## Thickness of a film with (001) faces as a means of setting the surface energy of MgF2 (rutile)

At which thickness of a film with (001) faces does the surface energy of MgF2 (rutile) come to 1.028 J/m², within 0.003 J/m²? This question is addressed by PBEsol calculations performed with GPAW 26.7.0. The settings considered here are limited to 4.6, 7.6, 10.7 and 13.7 Å.

At 10.7 Å, the first run returns 1.037 J/m². As the result lies above the target and the direction of change is not yet known, a second calculation is carried out at 4.6 Å. It gives 1.123 J/m².

As the last step went the wrong way, a run on the other side, at 13.7 Å, is made. This yields 1.029 J/m². The result agrees with 1.028 J/m² to within the tolerance, so the search ends here, after three runs in total.

The table below collects every run reported here, in the sequence in which it was performed.

```
thickness (Å)  surface energy (J/m²)
10.7                           1.037
4.6                            1.123
13.7                           1.029
```